The question here is which of 13 selenium-doped crystals has a substitution energy of 5.277 eV, within 0.080 eV. The substitution energy is calculated with PBEsol in VASP 6.6.1, one candidate at a time. The table below lists the change in volume per atom of each candidate, taken from earlier calculations.

```
candidate  crystal structure                                                                defect  change in volume (%)
LiInAsCl                 R3m                                            Se-doped, cell of 28 atoms                  −0.7
KB6                    Pm-3m                                            Se-doped, cell of 28 atoms                   4.9
Ca3GeO                 Pm-3m                                            Se-doped, cell of 40 atoms                   5.8
InPd5P                P4/mmm                                            Se-doped, cell of 28 atoms                   1.5
GaInN2                   R3m                                            Se-doped, cell of 28 atoms                   5.8
PbTe               rock salt                                            Se-doped, cell of 32 atoms                  −0.9
Sb4AsPS4                  Cm                                            Se-doped, cell of 30 atoms                   0.8
SnTe               rock salt                                            Se-doped, cell of 32 atoms                  −0.9
ZnGaPS                   R3m                                            Se-doped, cell of 28 atoms                   1.0
Al2GaSb3                Imm2                                            Se-doped, cell of 30 atoms                  −0.4
GaIn3P4                 Amm2  Se-doped, +2.25% biaxial strain in the (001) plane, cell of 32 atoms                   1.1
AlGaSbAs                 R3m                                            Se-doped, cell of 28 atoms                  −0.8
KPt2S3                  R-3m                                            Se-doped, cell of 24 atoms                   0.8
```

Among selenium-doped crystals, a larger change in volume per atom has mostly gone with a higher substitution energy in earlier results. We use this to pick the next candidate. The search begins with Se-doped LiInAsCl, and the result is 1.725 eV. The value lies below the target. The next candidate, Se-doped KB6, has a larger change in volume per atom of 4.9 % and yields −0.140 eV. Se-doped KB6 moves the result away from the target, against what its change in volume per atom would suggest. The search continues with this in mind. Since the value falls short of the target, Se-doped Ca3GeO was taken next because of its larger change in volume per atom of 5.8 %. The result is 5.227 eV. The target of 5.277 eV is met by Se-doped Ca3GeO, at 5.227 eV, after three runs.